# Al4CuPt (P4/mmm): the pressure required for a given mean nearest-neighbour distance

It was to be found at which pressure the mean nearest-neighbour distance of Al4CuPt (P4/mmm) comes to 2.5484 Å, within 0.0020 Å. For this, calculations were run with PBE in GPAW. Runs can only be carried out at the following settings: 0, 2, 4 and 6 GPa.

A first run was made at 2 GPa and gave 2.5301 Å.

Because the result so far was too low and pressure usually brings the atoms closer together, 0 GPa was chosen next. It gave 2.5475 Å.

This lies within the tolerance, and the search was stopped after two runs.